We search among 12 crystals of space group R3 for one with an elastic constant C11 of 300.03 GPa within 10.00 GPa, computing one candidate at a time with PBE in the unnamed plane-wave code. The table below lists the formation energy of each candidate from earlier calculations.

```
candidate  formation energy (eV/atom)
LaGaBi2O6                     -1.8122
Zr6CN3                        -1.2382
Ga3InO6                       -1.7050
ScAlIn2O6                     -2.3295
Ge3Sn3As8                      0.1451
La2ScAlO6                     -3.1546
Y2Sc3GaN6                     -1.3986
Mg2ZrTiS6                     -1.3793
Mg5ZnSe6                      -1.1615
Ge3Sn3N8                       0.2791
Li2TaAsO6                     -2.0659
Ge3Sn3P8                       0.1946
```

Among crystals of space group R3, a higher formation energy has mostly gone together with a lower elastic constant C11 in earlier results, and the search makes use of this. We start with Y2Sc3GaN6. The calculation gives 208.31 GPa. The result lies below the target. We move to a lower formation energy and choose Li2TaAsO6 (-2.0659 eV/atom), which yields 283.11 GPa. Drawing a straight line through the last two results, we expect the target at a formation energy of about -2.2168 eV/atom. The nearest candidate left is ScAlIn2O6 (-2.3295 eV/atom), which yields 299.15 GPa. That is within the tolerance, so the search has found its crystal.